**Picking a crystal with a given effective electron mass from crystals that contain caesium**

Goal: among 12 crystals that contain caesium, find one whose effective electron mass is 0.099 mₑ, allowing 0.010 mₑ either way. We run LDA in SIESTA for one candidate at a time. All geometries were relaxed with PBEsol beforehand. The table below lists the band gap for each candidate, as found in earlier calculations.

```
candidate,structure,band gap (eV)
Cs3TaNb2O9,Cmmm,1.4
CsInS2,I-42d,1.9
Cs2Pb2Br3Cl3,Pmmm,1.4
Cs2TeI3Cl3,R3m,1.8
Cs2Ge2BrCl5,Cmmm,0.5
CsKSnCl6,P4/nmm,2.2
Cs6Br4O,R-3c,1.9
CsKSnCl6,P4_2/mmc,2.2
Cs6I4O,R-3c,2.1
Cs6Cl4O,R-3c,2.1
Cs3Ca2Cl7,I4/mmm,5.0
CsNa3O2,C2/m,1.3
```

Earlier results for crystals that contain caesium show that those with a larger band gap mostly have a larger effective electron mass. We use that to pick the next candidate.

Our first calculation is for CsKSnCl6 (P4_2/mmc). The result is 0.471 mₑ.

That is too high, so we pick a crystal with a smaller band gap next: Cs2Ge2BrCl5, whose band gap is 0.5 eV. It gives 0.101 mₑ.

This crystal meets the target of 0.099 mₑ within the tolerance, and the search ends.